Out of 13 crystals that contain selenium, we wanted the one whose minimum direct gap is 3.514 eV, give or take 0.060 eV. Each candidate was calculated in turn with r2SCAN, using GPAW 26.7.0. Before these calculations, the structures were relaxed with PBEsol, which is a different method from the one used for the values here.

The mean atomic mass of every candidate was known beforehand. Here it is:

| candidate | mean atomic mass (u) |
|---|---|
| GaAsP2Se6 (P2_1) | 68.04 |
| Sc2GaInSe6 (R3) | 74.83 |
| Mg4Se3S (Pm) | 45.77 |
| HgCdSe2 (P-4m2) | 117.74 |
| LaAlSe3 (I-4m2) | 80.56 |
| Cd5HgTe3Se3 (Cm) | 115.20 |
| Mg3Zn2CdSe6 (P3m1) | 65.83 |
| MgCd2SeS2 (P3m1) | 65.37 |
| LiAgSe (P2_1) | 64.59 |
| YAlSe3 (R-3c) | 70.56 |
| Pb3Te2Se (P-6m2) | 159.30 |
| Cd6TeSe3S2 (P3m1) | 91.92 |
| AlGaSe3 (Pmn2_1) | 66.72 |

Among crystals that contain selenium, a higher mean atomic mass has mostly gone with a smaller minimum direct gap in earlier results. I used that to guide the choice.

Starting with AlGaSe3, the calculated minimum direct gap is 1.055 eV. The result is below the target. I therefore moved to a crystal with a lower mean atomic mass, namely Mg4Se3S (45.77 u), which gives 3.504 eV. This is close enough to the target of 3.514 eV, so the search ends here, after two runs.